We sought, among 10 crystals that contain selenium, a crystal with a minimum direct gap of 3.0 eV, within 0.1 eV. The minimum direct gap was calculated for one candidate at a time with PBE in GPAW 26.7.0. Structural relaxation had been carried out with PBEsol before the present calculations.

The following table gives the known mean atomic mass for every candidate.

```
candidate      structure  mean atomic mass (u)
Zn2Pb2Te2SeS        P3m1                   114
BeCdTeSe            Pmm2                    82
CaSe           rock salt                    60
BeSe            wurtzite                    44
AlGaIn2Se6            P1                    80
Zr3TiSe8           I-42m                    79
ZnCdCu4Si2Se8         Pm                    70
ZnCdTeSe            Pmm2                    96
Cd4TeSeS2             Pm                    90
Zn5SeS4               Cm                    53
```

Among crystals that contain selenium, a higher mean atomic mass has in earlier results mostly gone with a smaller minimum direct gap. The selection of candidates was guided accordingly.

The first candidate is BeSe, for which the minimum direct gap comes out at 4.3 eV. As the result exceeds the target, we turned to CaSe, whose mean atomic mass is higher (60 u). The calculated value is 3.0 eV. Its value matches the target of 3.0 eV within the tolerance, so this is the crystal being looked for.